Search over strain along [11-20] under uniaxial stress for the uniaxial stress of LaMgTl (P-62m)

Question: at which strain along [11-20] under uniaxial stress does the uniaxial stress of LaMgTl (P-62m) reach 1.05 GPa, within 0.10 GPa? The answer is obtained from PBEsol calculations in VASP 6.6.1. Calculations are available only at -1.6, -0.8, +0.8 and +1.6 %.

An initial calculation at +0.8 % gives 0.54 GPa. It is known that more stretching needs more tensile stress. As the value so far is too low, the search continued with +1.6 %. The result was 1.07 GPa. This is within the tolerance of the target, and the search ends.